Among 13 crystals of space group Pmmm, I searched for one with a shear modulus of 102 GPa, within 3 GPa. The calculations used MACE-MPA-0 in MACE, one candidate per run.

The volume per atom of every candidate is already known from earlier calculations. I have listed them below.

```json
[
  {"candidate": "Fe3Ni5Pt3Ir", "volume per atom (Å³)": 12.920},
  {"candidate": "TiIr2RuO8", "volume per atom (Å³)": 11.026},
  {"candidate": "CrFeNi2", "volume per atom (Å³)": 11.362},
  {"candidate": "TiMoB4", "volume per atom (Å³)": 8.651},
  {"candidate": "Al6Cu5Ir", "volume per atom (Å³)": 13.258},
  {"candidate": "Mn2AlCu", "volume per atom (Å³)": 13.033},
  {"candidate": "Fe3NiSi8", "volume per atom (Å³)": 13.248},
  {"candidate": "Ti3WSi4", "volume per atom (Å³)": 14.565},
  {"candidate": "Lu2CoPtC2", "volume per atom (Å³)": 15.230},
  {"candidate": "Ge2Pb2Te3Se", "volume per atom (Å³)": 30.354},
  {"candidate": "Hf4TiSiGeSnO16", "volume per atom (Å³)": 11.443},
  {"candidate": "CsNaCd8Sb6", "volume per atom (Å³)": 32.092},
  {"candidate": "TiCoPtRu", "volume per atom (Å³)": 13.849}
]
```

Earlier results tell us something about crystals of space group Pmmm. When the volume per atom is larger, the shear modulus is mostly lower. I relied on that.

1. The first candidate is Ti3WSi4. Its shear modulus comes out as 55 GPa.
2. That is too low. So the next candidate has a smaller volume per atom: TiMoB4, at 8.651 Å³. It gives 233 GPa.
3. A straight line through the last two results puts the target at a volume per atom of about 13.003 Å³. Mn2AlCu comes nearest among those left, at 13.033 Å³. It gives 62 GPa.
4. Joining the last two results with a straight line, the target falls at a volume per atom of about 12.008 Å³. Of the remaining crystals, Hf4TiSiGeSnO16 is closest, at 11.443 Å³. It gives 100 GPa.

This is the one. The search among the crystals stops here.